# Screening crystals of three elements for a target effective electron mass

The search is for a crystal among 9 crystals of three elements whose effective electron mass is 0.17 mₑ within 0.03 mₑ. Calculations with BLYP in SIESTA 5.4.2 are done for one candidate at a time.

Earlier calculations provide minimum direct gap for all candidates, as summarised below.

```
candidate         structure  minimum direct gap (eV)
ScInN2                   Cm                    1.377
Ga4GeO8                C2/m                    1.491
CaZn5O6                  Cm                    1.362
SrZrO3               I4/mcm                    3.587
MgZrN2                 P3m1                    2.975
YTaO4                  P2/c                    4.264
KTaO3      cubic perovskite                    2.687
K2SiF6                Fm-3m                    7.282
Si2SnO6                C222                    2.800
```

Among crystals of three elements, minimum direct gap and effective electron mass mostly rise together according to earlier results. This trend was used to pick the next candidate.

1. The search begins with Si2SnO6. Its effective electron mass comes out as 0.74 mₑ.
2. To bring the result down, ScInN2 was tried, having a smaller minimum direct gap of 1.377 eV. It gives 0.18 mₑ.

This is therefore the crystal that was being looked for, with the target of 0.17 mₑ met within tolerance.